Worked exercise: using LDA in VASP, determine the pressure for which the maximum zone-centre phonon frequency without LO shift of HfO2 (P4_2/nmc) equals 696.89 cm⁻¹ to within 2.00 cm⁻¹. We are restricted to the settings 0, 3, 6, 9 and 12 GPa, since runs are possible at these and at no others.

Starting at 0 GPa, the result is 685.64 cm⁻¹. With the first run made at a limit of the range and its value too low, settings on only one side are left for consideration. 3 GPa is selected next. The result is 696.12 cm⁻¹. The value is now close enough to 696.89 cm⁻¹, and no further runs are needed.